### The band gap as a search criterion across crystals that contain selenium

We look among 12 crystals that contain selenium for one with a band gap of 2.681 eV, within 0.080 eV. The band gap is calculated for one candidate at a time, with HSE06@PBE in GPAW 26.7.0. All geometries had been optimized with r2SCAN before this work. Below, each candidate appears with its known mean atomic mass.

<table>
<tr><th>candidate</th><th>structure</th><th>mean atomic mass (u)</th></tr>
<tr><td>Hg6TeSe3S2</td><td>P2</td><td>136.01</td></tr>
<tr><td>Cd3HgSe2S2</td><td>Pmm2</td><td>94.99</td></tr>
<tr><td>Zn3SeS2</td><td>Imm2</td><td>56.54</td></tr>
<tr><td>MgZnSe2</td><td>P3m1</td><td>61.91</td></tr>
<tr><td>Mg4Te3Se</td><td>I-42m</td><td>69.87</td></tr>
<tr><td>Mg2Zn2Te3Se</td><td>Fmm2</td><td>80.14</td></tr>
<tr><td>SrSe2</td><td>I4/mmm</td><td>81.85</td></tr>
<tr><td>Pb2SeS</td><td>Pmn2_1</td><td>131.36</td></tr>
<tr><td>Mg4Ga2Ag2Se7S</td><td>Pm</td><td>64.83</td></tr>
<tr><td>LiInSe2</td><td>I4/mcm</td><td>69.93</td></tr>
<tr><td>NaLiY2Se4</td><td>Cm</td><td>65.45</td></tr>
<tr><td>CaY2Se4</td><td>spinel</td><td>76.25</td></tr>
</table>

In earlier results for crystals that contain selenium, a smaller band gap mostly comes with a higher mean atomic mass. Candidates are chosen with this in mind. The first candidate is Mg4Ga2Ag2Se7S. Its band gap comes out at 2.597 eV. Since the value is too low, we try MgZnSe2. Its mean atomic mass of 61.91 u is lower. The result is 2.642 eV. This is the crystal sought. In total, two runs were made.